The search looks among 11 crystals of space group P3m1 that contain sulfur for one with a band gap of 1.7 eV, to within 0.1 eV. Candidates are calculated one after the other with PBE in VASP. The following values of formation energy come from earlier calculations on the candidates.

| candidate | formation energy (eV/atom) |
|---|---|
| Mg2Cd4SeS5 | -0.87 |
| Zn6Te2SeS3 | -0.62 |
| Zn5PbSe3S3 | -0.64 |
| Zn5HgTeS5 | -0.59 |
| Be3CdSe2S2 | -0.75 |
| Fe3Se2S | -0.09 |
| ReWMoS9 | 0.06 |
| K2NaNb3S9 | -0.93 |
| Mg8Te3SeS4 | -1.15 |
| Mg3Zn3SeS5 | -1.09 |
| KLiS2 | -0.83 |

Among crystals of space group P3m1 that contain sulfur, a higher formation energy has mostly gone with a smaller band gap in earlier results, and the search uses this as a guide.

1. For the first candidate, KLiS2, the result is 1.2 eV.
2. Too low, so Mg3Zn3SeS5 is tried next, with a lower formation energy of -1.09 eV/atom. Its result is 1.7 eV.

With this result the target is met, and the search among the crystals is complete.